Target: a Fermi velocity of 6.15 ×10⁵ m/s within 0.20 ×10⁵ m/s. Candidates: 10 crystals of space group P4/mmm that contain gallium. Calculations: PBE, CP2K 2026.2, one at a time. The volume per atom of each candidate is known from earlier calculations:

```
candidate  volume per atom (Å³)
Ga2FePt                  13.657
GaTlBi2                  30.150
GaAuBi2                  25.400
GaInAs2                  22.546
GaInBi2                  28.572
Ga2FeAu                  14.785
GaCuS2                   16.187
TaGa                     16.646
TiGa2Ag                  16.402
GaInSb2                  26.555
```

Earlier results for crystals of space group P4/mmm that contain gallium show that those with a larger volume per atom mostly have a higher Fermi velocity. This guides the choice among the candidates. Starting with GaTlBi2, the Fermi velocity comes out as 7.14 ×10⁵ m/s. The result exceeds the target. Next: GaInSb2, whose volume per atom is smaller (26.555 Å³). Result: 9.29 ×10⁵ m/s. Result for GaInSb2: further from the target, against expectation from volume per atom. The search continues nonetheless. Since the last result is too high, the next candidate has a smaller volume per atom: TaGa, at 16.646 Å³, giving 6.25 ×10⁵ m/s. This meets the target of 6.15 ×10⁵ m/s, so the search ends with this crystal.